**Screening crystals of space group Pmm2 by band gap**

Which of 11 crystals of space group Pmm2 has a band gap of 1.467 eV, within 0.090 eV? We calculate the band gap one candidate at a time with LDA in VASP 6.6.1. All structures were relaxed with r2SCAN+D3(BJ) before these calculations.

The table below lists the known mean atomic mass of each candidate.

```
candidate  mean atomic mass (u)
NbMo3Se8                   84.4
AlB3SbN3                   27.9
AlBN2                      16.5
CdSn5O6                    66.8
AlGa2BP4                   37.6
AlB3AsN3                   22.0
AlGa2BAs4                  59.6
TaW2MoS8                   75.1
NbWMo2Se8                  91.7
Zr3TiSe8                   79.4
AlGa2BN4                   29.2
```

To choose candidates, we use a trend from earlier results: among crystals of space group Pmm2, a higher mean atomic mass mostly comes with a smaller band gap. The first candidate is AlGa2BP4, and its band gap comes out as 0.936 eV. Too low, so we turn to a lower mean atomic mass and pick AlBN2 (16.5 u). The result is 2.398 eV. A linear estimate from the last two results suggests a mean atomic mass of roughly 29.9 u. The closest remaining candidate is AlGa2BN4 (29.2 u), which yields 2.227 eV. The search uses three runs in total. Its results and its guiding rule narrow the mean atomic mass down to the range between 29.2 u and 37.6 u. The list of untried candidates contains nothing in that range, so we end the search with AlGa2BP4 as the closest case, at 0.936 eV.